### Share of N replaced by C as a control on the lattice parameter a of ZrN (rock salt)

The aim here is to find the share of N replaced by C at which ZrN (rock salt) attains a lattice parameter a of 3.34 Å, to within 0.01 Å. The lattice parameter a is computed with PBE in VASP. It should be kept in mind that the calculations were restricted to 0, 33.3, 66.7 and 100 %.

The search opens with a run at 0 %, which gives 3.25 Å. With the extreme setting already giving too low a value, the search can only proceed in one direction. The next run therefore uses 33.3 %, and the value it gives is 3.28 Å. Fitting a straight line to the last two results gives an estimate of about 100 %. The nearest available choice is 100 %, where the calculation returns 3.33 Å. That result is close enough to the target, so no further runs are needed. In total the search took three runs.

For reference, all of these runs are collected in the following table in the order they were made.

| share replaced (%) | a (Å) |
|---|---|
| 0 | 3.25 |
| 33.3 | 3.28 |
| 100 | 3.33 |